Here the task is to find the biaxial strain in the (100) plane that brings the volume per atom of ScInCu2O4 (C2/m) to 14.350 Å³, with a tolerance of 0.030 Å³. The runs are done with PBE+U in SIESTA 5.4.2. I can only run the calculation at 0, +1.2, +2.4 and +3.6 %, so I will restrict the search to these settings.

I begin at +1.2 %, which gives 14.114 Å³. I have a value that is too low. Because stretching a crystal usually gives it more volume, the next setting to try is +2.4 %, and it yields 14.344 Å³. That is within the tolerance, so I stop here.